Among 12 crystals that contain cadmium, a crystal is sought whose formation energy is −2.164 eV/atom, to within 0.040 eV/atom. For this purpose the formation energy is calculated candidate by candidate with PBEsol using VASP 6.6.1. Values of the mean nearest-neighbour distance are available from earlier calculations for all candidates and are summarised in the following table.

```
candidate    structure  mean nearest-neighbour distance (Å)
Zn4CdSe3S2       I-4m2                               2.4007
Zn5CdSe2S4        P3m1                               2.3498
ScCd         CsCl type                               3.0208
ZnCd5Bi2P2        Cmmm                               2.5863
Cd4AgRh         I4/mmm                               2.7644
Zn2Cd3Pt3         Pmm2                               2.7805
HfVCd             I4mm                               2.8588
MgCdSn8Se10       P3m1                               2.8337
Cd3Hg3SeS5          Cm                               2.5453
Ga2CdSe4         P-42m                               2.4624
CdFeNiPb          P4mm                               2.7290
CdF2          fluorite                               2.3366
```

For crystals that contain cadmium, a larger mean nearest-neighbour distance has mostly been found to go with a higher formation energy in earlier results, and the choice of the next candidate is guided accordingly. As the first candidate, Ga2CdSe4 is taken. Its formation energy comes out as −0.567 eV/atom. This result is too high, so a crystal with a smaller mean nearest-neighbour distance is taken next: CdF2, with a mean nearest-neighbour distance of 2.3366 Å. It gives −2.174 eV/atom. The target of −2.164 eV/atom is met within the tolerance, and the search among the crystals ends here.